**Locating the share of Zn replaced by Mg that sets the volume per atom of ZnO (zinc blende)**

The aim was to find the share of Zn replaced by Mg that brings the volume per atom of ZnO (zinc blende) to 12.237 Å³, within 0.004 Å³. The calculations used PBE in VASP 6.6.1. The accessible settings are restricted to 0, 25, 50, 75 and 100 %.

The first run, at 25 %, gave 12.329 Å³. The value was too high, but one run cannot show the direction. We therefore ran a second calculation at 0 % and obtained 12.398 Å³. Drawing a straight line through the last two results gives about 58 % for the target. The closest setting available, 50 %, gave 12.268 Å³. The direction was right, but the step too small. We therefore continued to 100 % and obtained 12.225 Å³. A straight line through the last two runs reaches the target at about 86 %. The nearest available setting is 75 %, which gave 12.235 Å³. This meets the tolerance. In total, the search required five runs.